### Crystals of space group Cc: picking a crystal with the desired band gap

Among 10 crystals of space group Cc, I looked for one with a band gap of 3.350 eV to within 0.200 eV, running HSE06 in VASP on one candidate after the other. All geometries come from an earlier relaxation with PBE.

The following list gives the mean atomic mass of each candidate, known in advance.

\begin{tabular}{lr}
\hline
candidate & mean atomic mass (u) \\
\hline
BaSeS & 83 \\
SiO2 & 20 \\
GaAgSeS & 72 \\
ZrSiN2O & 33 \\
In5AsP3N & 76 \\
BaSbCl & 98 \\
TiSiO4 & 23 \\
CsGaTeS & 91 \\
TiWO5 & 45 \\
SnSiO4 & 35 \\
\hline
\end{tabular}

Among crystals of space group Cc, a higher mean atomic mass has mostly gone with a smaller band gap in earlier results, so the next candidate is chosen accordingly.

First up is GaAgSeS. Its band gap comes out at 1.595 eV. That is too low, so the next pick has a lower mean atomic mass: TiWO5, with 45 u. It gives 3.238 eV. That result is within the tolerance of the target, so this is the crystal the search was after.